### A screen of crystals of space group Amm2 by effective hole mass

The question here is which of 13 crystals of space group Amm2 reaches an effective hole mass of 2.323 mₑ, within 0.060 mₑ. Candidates are calculated one after the other with r2SCAN, using GPAW 26.7.0. The following table collects the band gap of the candidates, as found in earlier calculations.

```
candidate	band gap (eV)
Ti2SnPbO6	1.837
NaLiMg2F6	8.057
Al4As3P	1.655
MgZn2CdO4	1.139
CrMoO6	1.815
Hf2SnPb3O9	3.209
MgCd3O4	0.699
Cs2AgAuO2	1.669
ZnCd3Te3S	0.439
RbScHf2O6	3.931
NaLaHf2O6	4.266
CaZn3O4	1.637
HfPbO3	3.089
```

The choice of candidates is guided by earlier results for crystals of space group Amm2. In these, a larger band gap has mostly come with a larger effective hole mass. For the first candidate, Hf2SnPb3O9, the calculation gives 0.762 mₑ. Too low, so the next choice is NaLaHf2O6, whose band gap is larger (4.266 eV). The result is 1.427 mₑ. The last result is too low, so a crystal with a larger band gap is next: NaLiMg2F6, whose band gap is 8.057 eV. It gives 2.283 mₑ. This is the crystal that was looked for, found after three runs.